A screen of crystals that contain sulfur by minimum direct gap

The question is which of 12 crystals that contain sulfur has a minimum direct gap of 3.387 eV, within 0.100 eV. To answer it, the minimum direct gap is calculated with MVS in VASP 6.6.1, one candidate after the other. These calculations start from structures that had already been relaxed with r2SCAN.

The candidates and their known values of the mean atomic mass are given below.

| candidate | mean atomic mass (u) |
|---|---|
| Ga2CuAsS2 (I-4m2) | 57 |
| Ga2CuSbS2 (I-4m2) | 65 |
| Be2AlCuS4 (I-42m) | 30 |
| MgCdS2 (I-42d) | 50 |
| Be2GaCuS4 (I-42m) | 35 |
| Be2InCuS4 (I-42m) | 41 |
| Mg2SeS (R-3m) | 40 |
| ZnS (P6_3mc) | 49 |
| Mg2SeS (P3m1) | 40 |
| Bi4TeSO4 (Cmmm) | 106 |
| AlGaCu2S4 (I-42m) | 44 |
| AlAgS2 (P3m1) | 50 |

Among crystals that contain sulfur, a higher mean atomic mass mostly goes with a smaller minimum direct gap, according to earlier results. The search uses this to choose the next candidate.

For Mg2SeS (P3m1), the first candidate, the calculated minimum direct gap is 4.132 eV.

This is too high, so a crystal with a higher mean atomic mass is tried next: MgCdS2, whose mean atomic mass is 50 u. It gives 3.249 eV.

A linear estimate from the last two results places the target near a mean atomic mass of 48 u. The closest remaining candidate is ZnS (49 u), which yields 3.401 eV.

This is the crystal that was sought, and no further candidates need to be checked.